**Band gap among crystals with the fluorite structure**

Search across 9 crystals with the fluorite structure. Target band gap: 4.572 eV ± 0.200 eV. Each candidate is run with LAK in VASP 6.6.1. For each candidate, formation energy is already known from earlier calculations:

| candidate | formation energy (eV/atom) |
|---|---|
| SbO2 | -1.080 |
| HfO2 | -3.854 |
| ZrO2 | -3.762 |
| CaBr2 | -2.368 |
| TiH2 | -0.489 |
| PdSi2 | 0.073 |
| CdBr2 | -1.000 |
| BaBr2 | -2.707 |
| SnO2 | -1.705 |

For crystals with the fluorite structure, a higher formation energy has mostly gone with a smaller band gap in earlier results. That trend steers the selection. Starting point BaBr2, result 5.050 eV. This is too high, so a crystal with a higher formation energy comes next: CaBr2, whose formation energy is -2.368 eV/atom. It gives 4.423 eV. That matches the target of 4.572 eV, so this crystal is the answer. Search closed after two runs.